We seek the biaxial strain in the (001) plane at which HfMoS4 (Pm) has an in-plane stress of -2.5 GPa, within 0.4 GPa. The calculations use PBE+D3(BJ) in GPAW. The available settings are -2, -1, +1 and +2 %. No others can be used.

The search begins at -2 %. This gives -4.6 GPa.

The value so far is too low. We know that more stretching needs more tensile stress. The next setting is therefore -1 %. It gives -2.3 GPa.

The target of -2.5 GPa is met within the tolerance. The search stops here.